The task is to find the pressure at which the minimum direct gap of AlGa2B3N6 (R3) reaches 1.939 eV, within 0.040 eV. This is answered by calculations with rev-vdW-DF2 in VASP. The settings for which runs can be made are limited to 0, 1.5, 3 and 6 GPa. Values between or beyond these cannot be calculated.

A first run is made at 0 GPa. It gives 2.228 eV. The first run, at the extreme setting, gave a value that was too high, which leaves only one direction open. The run at 3 GPa comes next and yields 1.692 eV. The straight line through the two most recent results meets the target at roughly 1.6 GPa. At 1.5 GPa, the nearest setting available, the result is 1.913 eV. The result agrees with the target of 1.939 eV within the tolerance, so the search is complete after three runs.

For reference, all runs are collected in the following table in the sequence in which they were made.

```
pressure (GPa)  minimum direct gap (eV)
0                                 2.228
3                                 1.692
1.5                               1.913
```